# Search over the pressure for a target volume per atom in Si (diamond)

Calculations with spline MEAM (LAMMPS 22 Jul 2025) are used to find the pressure that brings the volume per atom of Si (diamond) to 19.7 Å³, within 0.1 Å³. Calculations are available only at the following settings: 0, 1.5, 3, 4.5 and 6 GPa.

At 0 GPa, the initial calculation yields 20.0 Å³. The result so far is too high. Given that pressure lowers the volume per atom, 3 GPa is chosen next and yields 19.3 Å³. Taking the last two results as linear gives about 1.3 GPa for the target. The nearest available setting is 1.5 GPa, with 19.7 Å³. This agrees with the target within the tolerance. The search ends after three runs.